## A search over crystals of two elements for a chosen maximum zone-centre phonon frequency without LO shift

Here the question is which crystal among 14 crystals of two elements reaches a maximum zone-centre phonon frequency without LO shift of 548.33 cm⁻¹, within 10.00 cm⁻¹. We calculate the maximum zone-centre phonon frequency without LO shift candidate by candidate with LDA in SIESTA. For every candidate the volume per atom is known from earlier calculations, and the table below summarises these values.

| candidate | structure | volume per atom (Å³) |
|---|---|---|
| Mg3As2 | P-3m1 | 20.721 |
| Cr2Al | I4/mmm | 11.921 |
| NiCu7 | C2/m | 10.698 |
| FeSi | P2_13 | 10.495 |
| LiMg | CsCl type | 18.990 |
| Zr3C | P6_322 | 18.132 |
| TiS2 | CdI2 type | 17.220 |
| Mg3Bi2 | P-3m1 | 27.276 |
| Al2Pt | antifluorite | 16.892 |
| HfSe2 | CdI2 type | 23.344 |
| TiN | rock salt | 9.157 |
| IrSi | P2_13 | 13.053 |
| ScAu2 | cubic Laves | 18.489 |
| AlCd | Fd-3m | 18.940 |

Among crystals of two elements, earlier results show that the maximum zone-centre phonon frequency without LO shift is mostly lower when the volume per atom is larger, which gives us a sensible order in which to test the candidates. The first candidate is FeSi, and the calculation gives 489.92 cm⁻¹. The result lies below the target. Following the rule of thumb, we pick a crystal whose volume per atom is smaller, namely TiN (9.157 Å³), and obtain 552.93 cm⁻¹. This is the crystal we wanted, found after two runs.